## Biaxial strain in the (10-10) plane required for a target strain normal to the plane in Ba2LaTaO6 (R-3)

Calculations with MACE-MPA-0, carried out in MACE, were used to determine the biaxial strain in the (10-10) plane at which the strain normal to the plane of Ba2LaTaO6 (R-3) equals 1.170 % within 0.300 %. Results exist for the settings -2.4, -1.2, +1.2 and +2.4 % only. Intermediate settings were not computed.

Starting at +2.4 %, the value obtained is -2.731 %.

As a crystal that is stretched in a plane usually gets thinner across it, and the value obtained so far was too low, the search continued with -1.2 %. The result was 1.251 %.

As the result falls within the tolerance, the search is complete.